Here we search for one setting. What biaxial strain in the (001) plane brings the isotopically pure lattice thermal conductivity at 300 K of HfNiSn (half-Heusler) to 17.4 W/(m K)? We accept any result within 0.3 W/(m K). The runs use VASP with PBEsol. Our choice is limited to 0, +1.2, +2.4 and +3.6 %. Any other setting is outside what we can compute.

First try: +3.6 %. This gives 12.4 W/(m K).

The first run sat at the edge of the available settings. Its result was too low, so every remaining candidate lies on one side. We try +1.2 % and get 17.3 W/(m K).

This is close enough to the target of 17.4 W/(m K). We stop here.